The target is a volume per atom of 10.420 Å³ for Ga2O3 (C2/m), with a tolerance of 0.010 Å³. The setting varied is strain along [010] under uniaxial stress, and each point is calculated with PBEsol in the unnamed code. The accessible settings are limited to -3, -1.5, 0, +1.5 and +3 %.

Starting from 0 % gives 10.560 Å³. The current value is too high. It is known that stretching a crystal usually gives it more volume. Accordingly, -1.5 % comes next and yields 10.492 Å³. A linear estimate from the last two points gives about -3.1 %. The closest setting available, -3 %, gives 10.420 Å³. That matches the target of 10.420 Å³ within the tolerance, and the search stops here.